### Finding the share of Ga replaced by Al that gives GaN (wurtzite) a target band gap

At which share of Ga replaced by Al does the band gap of GaN (wurtzite) reach 3.2 eV, within 0.1 eV? This is answered here by calculations with PBE+D3(BJ) in SIESTA 5.4.2. Structural relaxation was done beforehand, with PBE. For reference, the available settings are 0, 12.5, 62.5, 75 and 100 %, and no others.

Starting at 12.5 %, the calculation gives 2.0 eV. This is too low. One run does not show which way to go, so a second run is made at 62.5 %. It gives 3.2 eV. The value is now close enough to 3.2 eV, and the search ends after two runs.